Which of the germanium vacancies in crystals that contain nitrogen has the wanted defect formation energy

The task is to find which of 8 germanium vacancies in crystals that contain nitrogen has a defect formation energy of 4.708 eV, to within 0.200 eV. We work through the candidates one by one. The calculations use PBEsol in Quantum ESPRESSO. Earlier calculations give the outward shift of the neighbours for each candidate. They are listed in the table below.

```
candidate    crystal structure                                      defect  mean outward shift of neighbours (Å)
Ge2SiN4                     Pm  Ge vacancy (site 4 of 4), cell of 27 atoms                                 0.001
Zn3Al2Ge3N8               Cmm2  Ge vacancy (site 2 of 2), cell of 31 atoms                                 0.548
Ge3Sn3N8                    Pm  Ge vacancy (site 2 of 3), cell of 27 atoms                                 0.293
Si2Ge3SnN8                Imm2  Ge vacancy (6-fold site), cell of 27 atoms                                 0.144
Si3Ge3N8                    Pm  Ge vacancy (site 3 of 3), cell of 27 atoms                                 0.016
Si2GeN4                     Pm  Ge vacancy (site 1 of 2), cell of 27 atoms                                 0.013
SiGe5N8                  F-43m  Ge vacancy (4-fold site), cell of 27 atoms                                 0.207
ZnGeN2                     R3m                Ge vacancy, cell of 27 atoms                                 0.293
```

For germanium vacancies in crystals that contain nitrogen, earlier results show that the outward shift of the neighbours and the defect formation energy mostly move in opposite ways. So a larger outward shift of the neighbours points to a lower defect formation energy. I chose candidates with this in mind.

1. We start with the Ge vacancy in Zn3Al2Ge3N8. The result is 4.458 eV.
2. Since the result is too low, we look for a smaller outward shift of the neighbours. The Ge vacancy in ZnGeN2 has 0.293 Å. Its result is 4.755 eV.

The value is close enough to 4.708 eV. This crystal is the answer.